### Biaxial strain in the (001) plane as a handle on the mean nearest-neighbour distance of InP (zinc blende)

For InP (zinc blende), the task is to tune the biaxial strain in the (001) plane until the mean nearest-neighbour distance is 2.5510 Å to within 0.0008 Å. The calculations were done with PET-MAD-S 1.6 in UPET 0.3.1. The calculations can only be done at -0.75, 0, +0.75 and +1.5 %. Any answer has to come from that set.

I started at 0 % and got 2.5565 Å. As the value is too high and stretching a crystal usually moves its atoms apart, the search shifts to -0.75 %. That run gave 2.5512 Å. This one is inside the tolerance, which ends the search.